This memo records a search among 10 crystals of three elements for a density of 12.74 g/cm³ within 0.40 g/cm³, calculating one candidate at a time with PBEsol in VASP.

Each candidate's mean atomic mass is available in advance, as listed:

| candidate | mean atomic mass (u) |
|---|---|
| ZrVSe4 (Pc) | 76.34 |
| ScNbF8 (Amm2) | 28.98 |
| CoCu2Pt (Pmmm) | 95.28 |
| Co3Au3Sn2 (R-3m) | 125.64 |
| ZrNb2C (P6_3/mmc) | 72.26 |
| Ta5VN6 (P-6) | 86.64 |
| Hf3IrSi4 (Pm) | 105.00 |
| KCrF3 (cubic perovskite) | 29.62 |
| Ga2Sb3P5 (R3m) | 65.96 |
| InCuO (P4_322) | 64.79 |

Within crystals of three elements, earlier results link a higher mean atomic mass to a higher density in most cases. The selection relies on this. The search starts with InCuO, which gives 6.05 g/cm³. Since the value falls short of the target, Co3Au3Sn2 is chosen next for its higher mean atomic mass of 125.64 u. Result: 12.74 g/cm³. This is the crystal sought, and the search ends.